## Selection among crystals of space group P-3m1 by density

Objective: identify which of 15 crystals of space group P-3m1 has a density of 4.58 g/cm³, within 0.30 g/cm³. The density is calculated with PBE in the unnamed plane-wave code, one candidate at a time. The table below gives the mean atomic mass of every candidate, which is known beforehand.

```
candidate  mean atomic mass (u)
BeBi2Se6                    100
AgCl                         72
Cs2BaP2                      93
Hf4Si                       148
Sb2Se5                       91
Be3H4Br2                     21
AlAs5                        67
Zn2O5                        30
Al5P2                        28
Mg2Si3                       27
Ta2Sn3                      144
ZrAg2N2                      67
InP                          73
MgBeS3                       26
Bi3Sb2                      174
```

For crystals of space group P-3m1, earlier results show that those with a higher mean atomic mass mostly have a higher density. The next candidate is chosen on this basis. Candidate 1: Bi3Sb2. Result: 8.35 g/cm³. The last value is too high. Moving to a lower mean atomic mass, the next candidate is BeBi2Se6, with 100 u. It gives 7.00 g/cm³. Since the value exceeds the target, AlAs5 is chosen next for its lower mean atomic mass of 67 u. Result: 4.64 g/cm³. This crystal satisfies the requirement, so no further candidates are checked. Total: three runs.